Using VASP with PBE, runs at several settings were made to find the share of Al replaced by In at which the band gap of Al3GaO6 (Cm) is 1.0 eV, within 0.1 eV. Only the settings 0, 33.3, 66.7 and 100 % were available for the runs.

A first run was made at 33.3 % and gave 2.2 eV. This is too high, and one run alone does not show which way to go, so a second run was made at 66.7 %, which gives 1.4 eV.

The previous step went the right way without getting far enough, and so the next run at 100 %, further on, gives 1.0 eV. This value is sufficiently close to the target, and so no further runs were needed.